The aim is to find the biaxial strain in the (0001) plane at which the strain normal to the plane of Mg (hcp) reaches -1.051 %, within 0.300 %. Calculations with PBE in VASP 6.6.1 answer this. Runs were possible only at the settings -3, -1.5, +1.5 and +3 %.

The first run, at +1.5 %, gives -0.565 %. The value obtained so far is too high. Since a crystal that is stretched in a plane usually gets thinner across it, the search moves to +3 %. This run gives -1.916 %. The search ends without a match. The target of -1.051 % lies between the results for +1.5 % and +3 %. Neither result is within the tolerance. The best available setting is +1.5 %, which gives -0.565 %. Linear interpolation places the target near +2.0 %.